The question addressed is which biaxial strain in the (10-10) plane brings the volume per atom of SnS2 (CdI2 type) to 23.62 Å³, within 0.06 Å³. Answers are obtained from r2SCAN+D3(BJ) calculations carried out in the unnamed code. Calculations are available only at the following settings: -1.6, -0.8, 0, +0.8 and +1.6 %.

At 0 %, the initial calculation yields 23.01 Å³. The result up to this point is too low. Given that stretching a crystal usually gives it more volume, the setting +0.8 % is examined next. It gives 23.32 Å³. A linear estimate from the two latest runs gives approximately +1.57 %. The nearest available setting is +1.6 %, where the result is 23.63 Å³. With this result inside the tolerance, the search is complete after three runs.

The complete set of runs, arranged in the order in which they were made, is given in the table below.

| strain (%) | volume per atom (Å³) |
|---|---|
| 0 | 23.01 |
| 0.8 | 23.32 |
| 1.6 | 23.63 |